Value of the pressure for a chosen lattice parameter c in Ba2TiPbO6 (P4/mmm)

For Ba2TiPbO6 (P4/mmm), the pressure is sought at which the lattice parameter c comes to 8.23 Å within 0.01 Å. The runs use PBE in the unnamed plane-wave code. Calculations are available only at the following settings: 0, 2.5, 5, 7.5 and 10 GPa.

A first run is made at 0 GPa. It gives 8.34 Å.
The result is too high, and because pressure usually shortens the lattice parameters, the next setting is 5 GPa. It yields 8.23 Å.
The result meets the target of 8.23 Å within the tolerance, so no further run is needed. The search took two runs.